Finding the pressure that gives KClO4 (F-43m) a chosen band gap

Calculations with PBE in GPAW 26.7.0 seek the pressure at which the band gap of KClO4 (F-43m) equals 5.387 eV, within 0.020 eV. The possible settings are 0, 1.5, 3 and 4.5 GPa. Values between them were not calculated.

At 0 GPa, the first result is 5.125 eV. A result that is too low at an extreme setting leaves settings on one side only. The search therefore continued with 1.5 GPa. This run gave 5.277 eV. The last two runs define a straight line. It meets the target at about 2.6 GPa. The next run is at 3 GPa, the nearest setting. The result is 5.385 eV. This is within the tolerance, and the search ended.